Goal: a shear modulus of 210 GPa, within 3 GPa. Candidates: 9 crystals of space group Pmmm. Method: MACE-MPA-0 in MACE 0.3.16, one candidate per run. Earlier calculations give the volume per atom of each candidate:

```
candidate   volume per atom (Å³)
Ca3GeSe4                  25.834
Zr2TiNbN4                 11.354
MnFeNiCu                  12.044
Y2InN3                    14.289
CsNaCd8As6                27.798
Mn5Fe3Co4                 10.971
ScCrB4                     8.648
TiCoPtRu                  13.849
Hf3Al5                    17.886
```

Among crystals of space group Pmmm, earlier results link volume per atom and shear modulus: those with a larger volume per atom mostly have a lower shear modulus. This helps us pick.

The first candidate is Zr2TiNbN4. Its shear modulus comes out at 115 GPa. This is too low. So the next crystal should have a smaller volume per atom. We take ScCrB4, with volume per atom 8.648 Å³. It gives 209 GPa. That matches the target. The search stops here.